## A search for density of states near the Fermi level among crystals that contain iridium

The aim is to find, among 15 crystals that contain iridium, one with a density of states near the Fermi level of 0.479 states/eV per atom, give or take 0.050 states/eV per atom. Candidates are calculated one by one with PBEsol in VASP.

The table below shows each candidate's mean nearest-neighbour distance, as found in earlier calculations.

```
candidate      structure  mean nearest-neighbour distance (Å)
CoIr2               Immm                               2.5885
Co2RhIr             R-3m                               2.5652
IrRuGePb            P4mm                               2.6707
Al3Ir               Pmm2                               2.6517
Al6Cu2Ir            P2/m                               2.4991
HfTi2IrSi4            Pm                               2.4949
PdIr3         Cu3Au type                               2.7163
LaIrSi3             I4mm                               2.5256
TiCoNiIr            Pmmm                               2.5802
CdFeIrPb            P4mm                               2.7880
MnAl2Pt4Ir          R-3m                               2.5479
PdIrGe2           Pmc2_1                               2.4670
NiPdIrSi6           Imm2                               2.3668
Al2Ir             P4/mmm                               2.5453
IrMoSi      half-Heusler                               2.5138
```

In earlier results for crystals that contain iridium, a higher density of states near the Fermi level mostly came with a larger mean nearest-neighbour distance, so the mean nearest-neighbour distance serves as a guide. Candidate one is CoIr2, and it gives 1.132 states/eV per atom. That is too high, so a crystal with a smaller mean nearest-neighbour distance is next: HfTi2IrSi4, whose mean nearest-neighbour distance is 2.4949 Å. It gives 0.495 states/eV per atom. With 0.495 states/eV per atom, the crystal HfTi2IrSi4 meets the target. That took two runs in total.